For CaF2 (fluorite), I need the share of Ca replaced by Mg that brings the density to 3.23 g/cm³, within 0.01 g/cm³. The runs use PBE in ABINIT. My choice is limited to 0, 25, 50, 75 and 100 %.

I start at 50 %. It gives 3.18 g/cm³. That is below the target. I cannot yet tell the direction, so I run 100 % as well. Result: 3.30 g/cm³. The last two points, joined by a straight line, put the target near 71 %. Closest available: 75 %. It gives 3.23 g/cm³. Done. 75 % gives 3.23 g/cm³, close enough to 3.23 g/cm³.

The table lists every run so far, in the order of execution.

| share replaced (%) | density (g/cm³) |
|---|---|
| 50 | 3.18 |
| 100 | 3.30 |
| 75 | 3.23 |